**Search of crystals that contain aluminium for a wanted band gap**

Which of these 13 crystals that contain aluminium has a band gap of 1.86 eV, give or take 0.20 eV? One candidate at a time, HSE06 calculations in the unnamed code answer that. The crystal structures had been relaxed with LDA before these calculations.

The mean atomic mass is already known for every candidate, as listed below.

| candidate | structure | mean atomic mass (u) |
|---|---|---|
| YAl3N4 | Pm-3m | 28.23 |
| Sc3AlN4 | Cmmm | 27.23 |
| GaAlSb2 | R3m | 85.06 |
| Al2InBAs4 | R3m | 59.91 |
| LaYAl2O6 | P4/mmm | 37.78 |
| LiAlO2 | P6_3/mmc | 16.48 |
| LaScAl2O6 | P4/mmm | 33.38 |
| Al2InP3 | P3m1 | 43.62 |
| Al2SbP3 | P3m1 | 44.77 |
| ScAlO3 | R-3 | 23.99 |
| LuAl2BiO6 | P4/mmm | 53.39 |
| LaAlO3 | cubic perovskite | 42.78 |
| GaAlSb2 | Cm | 85.06 |

Among crystals that contain aluminium, a higher mean atomic mass mostly goes with a smaller band gap, at least in earlier results. That is a useful guide here.

I began with GaAlSb2 (R3m) and got a band gap of 1.23 eV.

Too low. Moving to a lower mean atomic mass, the next candidate is Al2InBAs4 at 59.91 u, giving 0.21 eV.

Here Al2InBAs4 breaks the rule of thumb, moving away from the target, so more than mean atomic mass matters. Since the result is below the target, I picked Al2InP3, with a lower mean atomic mass of 43.62 u, and got 1.89 eV.

It falls within the tolerance, so the crystal has been found.